For Al2SbAs (P-4m2), the lattice parameter c depends on the share of As replaced by P. This search finds the share of As replaced by P that gives a lattice parameter c of 5.829 Å, within 0.005 Å. The calculations are done with PBEsol in VASP. Calculations are restricted to the settings 0, 25, 50, 75 and 100 %.

Run one uses 0 %. It yields 5.931 Å.

An extreme setting was used first. Its result is too high. This leaves the settings on one side only. The workflow selects 50 % from them and obtains 5.878 Å.

The last two results define a straight line. This line meets the target at about 96 %. The next run uses the nearest setting, 100 %, and gives 5.828 Å.

This value lies within the tolerance. The search is complete after three runs.